At which thickness of a film with (100) faces does the maximum atomic spin moment of FeCoB2 (Pmn2_1) reach 1.969 μB, within 0.009 μB? We answer this with PBE calculations in the unnamed plane-wave code. Runs can be performed at 4.5, 6, 7.5 and 9 Å, but not at any intermediate setting.

Our first run is at 6 Å and gives 1.839 μB.

That is below the target. A second run, at 9 Å, gives 1.975 μB and shows the direction. This matches the target of 1.969 μB within the tolerance, so the search ends.